Which of 12 crystals that contain oxygen has a density of 5.52 g/cm³, to within 0.20 g/cm³? To answer this, the density is calculated for one candidate at a time, with rev-vdW-DF2 in VASP 6.6.1. For each candidate we already know the mean atomic mass, as listed below.

\begin{tabular}{lrr}
\hline
candidate & structure & mean atomic mass (u) \\
\hline
Mn2Ge2O5 & P-3m1 & 37.2 \\
MgGe3O4 & I4mm & 38.3 \\
MoSiAs2O8 & Pm & 33.5 \\
Ni3PtO8 & P-3m1 & 41.6 \\
ZnSn2O3 & P4mm & 58.5 \\
TiMnBr2O2 & Pmm2 & 49.1 \\
CO2 & Cmce & 14.7 \\
PdP6H12O4 & C2/m & 16.0 \\
GeSn3O4 & P4/mmm & 61.6 \\
ZnSn2O3 & P4/nmm & 58.5 \\
H2O & Cmc2\_1 & 6.0 \\
ZnGa2SiO6 & P-6m2 & 32.9 \\
\hline
\end{tabular}

The choice is guided by earlier results for crystals that contain oxygen, in which those with a higher mean atomic mass mostly have a higher density as well.

First, GeSn3O4 is calculated, giving 6.46 g/cm³. As the result lies above the target, the next choice is TiMnBr2O2, with a lower mean atomic mass of 49.1 u. It gives 4.37 g/cm³. As the result lies below the target, the next choice is ZnSn2O3 (P4mm), with a higher mean atomic mass of 58.5 u. It gives 5.54 g/cm³. ZnSn2O3 (P4mm) meets the target with 5.54 g/cm³, after three runs.